**Screening crystals that contain magnesium for a target formation energy**

For 13 crystals that contain magnesium I look for a formation energy of -1.032 eV/atom, allowing 0.100 eV/atom. The formation energy is calculated in GPAW 26.7.0 with PBE, one candidate after another.

Earlier calculations give the following values of mean nearest-neighbour distance for the candidates.

```
candidate           mean nearest-neighbour distance (Å)
Mg2TiSiO6 (R3)                                    1.877
Mg3Sn (Cu3Au type)                                3.170
MgCd3S4 (Amm2)                                    2.515
MgIn3 (Cu3Au type)                                3.284
MgZn2HgO4 (P3m1)                                  2.019
MgIn2Se4 (spinel)                                 2.665
LuMgAlO4 (I4mm)                                   1.876
LuMg (CsCl type)                                  3.219
MgIr2Sn (Heusler)                                 2.754
Mg5ZnO6 (P31m)                                    1.991
Ca3MgF8 (Cmmm)                                    2.271
Mg3ZnSe4 (Pm-3m)                                  2.736
Mg2Zn2SeS3 (Pm)                                   2.412
```

For crystals that contain magnesium, earlier results show that a higher formation energy mostly comes with a larger mean nearest-neighbour distance. This guides my choice among the candidates.

I start with Ca3MgF8 and obtain -3.741 eV/atom. The result stays under the target, so the next candidate should have a larger mean nearest-neighbour distance. For MgIn3, with 3.284 Å, I get -0.046 eV/atom. The linear estimate through the last two points is a mean nearest-neighbour distance of 3.014 Å. The nearest candidate still open is Mg3Sn, with 3.170 Å. The result is -0.138 eV/atom. Since the result lies above the target, I choose a candidate with a smaller mean nearest-neighbour distance. It is MgIr2Sn (2.754 Å), and the result is -0.295 eV/atom. That is too high, so I turn to a crystal with a smaller mean nearest-neighbour distance: Mg2Zn2SeS3, whose mean nearest-neighbour distance is 2.412 Å. It gives -1.058 eV/atom. This crystal meets the target of -1.032 eV/atom, so the search ends here.